We search 12 crystals that contain zinc for a crystal with a band gap of 2.765 eV, accepting deviations up to 0.200 eV. Each candidate is calculated separately with SCAN in GPAW 26.7.0. All calculations start from crystal structures that had been relaxed beforehand with PBE. The following table lists the mean atomic mass of each candidate, which is already known.

```
candidate,mean atomic mass (u)
MgZnO2 (P4/mmm),30
ZnSiO3 (R-3),28
MgZn2CdO4 (Cm),41
ZnCrTlFe (P4mm),94
Ba2ZnMoO6 (Fm-3m),53
BaCaLiMgZn2 (Pm),57
MgZnO2 (Pmn2_1),30
ZnGa2O4 (spinel),38
ZnAl2O4 (spinel),26
ZnCd3Te2Se2 (P3m1),102
Ba2ZnTeO6 (Fm-3m),56
ZnS (wurtzite),49
```

The choice of candidate follows a trend seen in earlier results for crystals that contain zinc: where the mean atomic mass is higher, the band gap is mostly smaller.

The search starts with ZnCd3Te2Se2, whose band gap is calculated to be 0.332 eV. The result is below the target, so we continue with BaCaLiMgZn2, a candidate with a lower mean atomic mass (57 u), and obtain 0.000 eV. With BaCaLiMgZn2 the value moved in the wrong direction, so the mean atomic mass alone does not decide the result. Nevertheless, the search is continued. Because the last result is too low, we move to ZnAl2O4, whose mean atomic mass of 26 u is lower. The calculation yields 4.441 eV. From the last two results on a straight line, the target lies at about 38 u in mean atomic mass. The run on ZnGa2O4 (38 u) gives 2.813 eV. Since the value falls inside the tolerance, the search ends here with this crystal as the one sought.